Using CP2K with LDA, a series of runs is made to locate the strain along [001] under uniaxial stress at which the maximum zone-centre phonon frequency without LO shift of Si3Sn (Fmm2) matches 482 cm⁻¹ to within 1 cm⁻¹. Calculations can be run only at the following settings: 0, +1, +2 and +3 %.

Run one is made at 0 % and gives 486 cm⁻¹. The first run was made at one end of the range of settings, and its value came out too high. Only settings on one side of it therefore remain, so +2 % was run next, giving 478 cm⁻¹. The last two points, joined by a straight line, meet the target at around +1.0 %. Taking the nearest available setting, +1 %, the result is 482 cm⁻¹. This is within tolerance of the target, so the search ends here.